A series of MACE-MPA-0 calculations with MACE 0.3.16 was used to identify the share of In replaced by Al at which the volume per atom of In4As3P (Pm) comes to 23.9 Å³, within 0.3 Å³. Calculations are available only at the following settings: 0, 25, 50, 75 and 100 %.

An initial calculation at 0 % yields 28.9 Å³. A value above the target at the limiting setting restricted the search to the settings on the opposite side. Accordingly, 25 % was chosen for the second run, and it gave 27.2 Å³. The straight line through the last two points meets the target at roughly 74 %. We therefore ran 75 %, the nearest available setting, and obtained 24.1 Å³. The result is within the tolerance, so no further runs were required.